# Finding the shear strain between [001] and [110] that gives Li2O (antifluorite) the wanted mean nearest-neighbour distance

Which shear strain between [001] and [110] gives Li2O (antifluorite) a mean nearest-neighbour distance of 1.9659 Å, within 0.0010 Å? Calculations with PBEsol in VASP 6.6.1 settle this. Only 0, +0.75, +1.5 and +2.25 % are available as settings for the runs.

We begin with 0 %, which gives 1.9856 Å. Our first run sits at an extreme setting, and its value comes out too high. Only settings on one side remain, so we try +1.5 % next, which gives 1.9725 Å. A straight line through the last two points meets the target at roughly +2.26 %. At +2.25 %, the nearest setting, we get 1.9660 Å. With this result inside the tolerance, the search is complete.